Adjustment of strain along [001] under uniaxial stress to obtain a given mean nearest-neighbour distance in YScAlN3 (Imm2)

At which strain along [001] under uniaxial stress does the mean nearest-neighbour distance of YScAlN3 (Imm2) come to 2.156 Å, within a tolerance of 0.001 Å? This is established through calculations with PET-OMAD-S using UPET. Only the settings -1.2, 0, +1.2 and +2.4 % are accessible to calculation.

A first calculation is carried out at 0 % and returns 2.147 Å.

The result so far is too low. The relation that stretching a crystal usually moves its atoms apart determines the side on which the search continues, and the calculation at +1.2 % yields 2.156 Å. With this result the target of 2.156 Å is met within the tolerance, and the search is complete.